Which of 11 crystals that contain oxygen has a band gap of 6.01 eV, within 0.30 eV? We calculate the band gap one candidate at a time with optB88-vdW in VASP.

Here is the mean nearest-neighbour distance of each candidate, as found in earlier calculations.

| candidate | structure | mean nearest-neighbour distance (Å) |
|---|---|---|
| Sr2MnFeO6 | Fm-3m | 2.072 |
| TiO2 | I4_1/amd | 1.944 |
| ZrSeO | P2_13 | 2.312 |
| CO2 | rutile | 1.174 |
| CO2 | Pa-3 | 1.173 |
| Na2O | antifluorite | 2.394 |
| Ba2LaSbO6 | Fm-3m | 2.257 |
| ZrHfSO | P-6m2 | 2.446 |
| MgO2 | Pa-3 | 1.708 |
| Li2InRhO4 | P-3m1 | 1.864 |
| YAlO3 | P6_3/mmc | 1.941 |

In earlier results for crystals that contain oxygen, mean nearest-neighbour distance and band gap mostly move in opposite directions: a larger mean nearest-neighbour distance tends to mean a smaller band gap.

Our first calculation is for CO2 (Pa-3), and it gives a band gap of 6.75 eV. Too high. We move to CO2 (rutile), whose mean nearest-neighbour distance is larger at 1.174 Å, and get 6.44 eV. With the result above the target, the next choice is MgO2, which has a larger mean nearest-neighbour distance of 1.708 Å. Its result is 3.78 eV. This search ends without a hit. The guiding rule, together with the three runs made, suggests a mean nearest-neighbour distance somewhere from 1.174 Å to 1.708 Å, yet every candidate left to try sits outside that range. The nearest value came from CO2 (rutile), at 6.44 eV.